## Finding the biaxial strain in the (111) plane that gives MgAg (CsCl type) a chosen strain normal to the plane

For MgAg (CsCl type), the question is which biaxial strain in the (111) plane brings the strain normal to the plane to 1.1 % within 0.1 %. Calculations with SevenNet-0 in SevenNet were used to find out. The calculations were limited to the settings -1.5, -0.75, +0.75 and +1.5 %. Any answer therefore refers to one of these values rather than to a point in between.

The search began with a run at +1.5 %, giving -1.2 %. It is known that a crystal that is stretched in a plane usually gets thinner across it. As the result up to this point was too low, this pointed towards -0.75 %, which gave 0.7 %. The last two runs, joined by a straight line, point to about -1.22 %. At -1.5 %, the closest setting to that, the value is 1.4 %. None of the available settings met the tolerance. The target, 1.1 %, lies between the results for -1.5 % and -0.75 %, two neighbouring settings, and -1.5 % comes closest with 1.4 %. Drawing a straight line between the two results gives an estimate of about -1.18 % for the target.